This protocol describes a search for the strain along [1-100] under uniaxial stress at which the volume per atom of Zn2Cd2SeS3 (P3m1) equals 22.886 Å³ within 0.010 Å³. All runs use PBEsol in VASP. Each run must use one of the settings 0, +1.2, +2.4 and +3.6 %. Other settings are not available.

We begin with 0 %, which yields 22.690 Å³. Known from physics: stretching a crystal usually gives it more volume. With the current value too low, the search moves to +2.4 % and obtains 22.883 Å³. With this, the target of 22.886 Å³ is met within the tolerance, and the search stops.